At which strain along [001] under uniaxial stress does the transverse strain of TiPd3 (Cu3Au type) come to −0.401 %, within 0.050 %? We answer this with r2SCAN calculations in the unnamed plane-wave code. Runs are available at -1.6, -0.8, +0.8 and +1.6 % and at no other setting.

Our first run uses −1.6 % and returns 0.593 %. The value so far is too high. Since a crystal that is stretched in one direction usually shrinks across it, the search moves to +0.8 %, which gives −0.278 %.

The value moves toward the target without reaching it, so the next run goes further, to +1.6 %, and yields −0.542 %. Settings +0.8 % and +1.6 % are neighbours, and their results enclose the target of −0.401 %. Neither result lies within the tolerance, so the search stops without a match. The nearest result belongs to +0.8 % (−0.278 %), and a straight line between the two reaches −0.401 % at roughly +1.17 %.

The table that follows summarizes the runs above, ordered as we make them.

\begin{tabular}{lr}
\hline
strain (\%) & transverse strain (\%) \\
\hline
-1.6 & 0.593 \\
0.8 & -0.278 \\
1.6 & -0.542 \\
\hline
\end{tabular}